## Tuning the c-axis lattice thermal conductivity at 300 K of MgO (rock salt) by strain along [001] under uniaxial stress

This section describes a search for the strain along [001] under uniaxial stress that brings the c-axis lattice thermal conductivity at 300 K of MgO (rock salt) to 50.6 W/(m K), with a tolerance of 0.8 W/(m K). All runs use PET-OMAD-S in UPET 0.3.1. Calculations can be performed only at -1.6, -0.8, +0.8 and +1.6 %.

The initial setting is +0.8 %, for which the calculation gives 43.4 W/(m K). The result is too low, and one run does not show which way the setting should be changed. A second run is therefore made at −0.8 %, giving 51.1 W/(m K). This is within the tolerance around the target of 50.6 W/(m K), and the search is ended after two runs.